At which biaxial strain in the (001) plane does the minimum direct gap of Sr2HfTiO6 (I4/m) reach 2.654 eV, within 0.008 eV? We answer this with PBE calculations in CP2K. Only 0, +0.75, +1.5 and +2.25 % are available as settings for the runs.

Starting at +2.25 %, we obtain 2.485 eV. Our first run sits at an extreme setting, and its value comes out too low. Only settings on one side remain, so we try +1.5 % next, which gives 2.563 eV.

From the last two runs, a linear estimate gives about +0.63 %. The nearest setting we can use is +0.75 %, and it gives 2.605 eV. A straight line through the last two points meets the target at roughly -0.13 %. At 0 %, the nearest setting, we get 2.652 eV. This lies within the tolerance, so the search stops here after four runs.

The following table collects the runs described above in the order in which they were carried out.

| strain (%) | minimum direct gap (eV) |
|---|---|
| 2.25 | 2.485 |
| 1.5 | 2.563 |
| 0.75 | 2.605 |
| 0 | 2.652 |